## Searching crystals of space group I4/mcm for a target band gap

Among 10 crystals of space group I4/mcm, we looked for a band gap of 4.0 eV, within 0.2 eV. The band gap was computed with HSE06@PBE in GPAW for one candidate at a time. All structures were first relaxed with r2SCAN.

For each candidate, the table gives the known mean atomic mass.

```
candidate,mean atomic mass (u)
InAgS2,71.70
GaTlTe2,132.33
YTlTe2,137.12
KHF2,19.53
SrZrO3,45.37
YTlSe2,112.81
CsInS2,77.96
Tl3SeO4F,86.12
InAgI2,119.12
SrSnO3,50.87
```

Earlier results for crystals of space group I4/mcm show that those with a higher mean atomic mass mostly have a smaller band gap. We used this to guide the choice.

GaTlTe2 was calculated first. It gives 0.9 eV. The value is too low. The next candidate, Tl3SeO4F, has a lower mean atomic mass of 86.12 u and gives 4.1 eV. This is the crystal that was sought.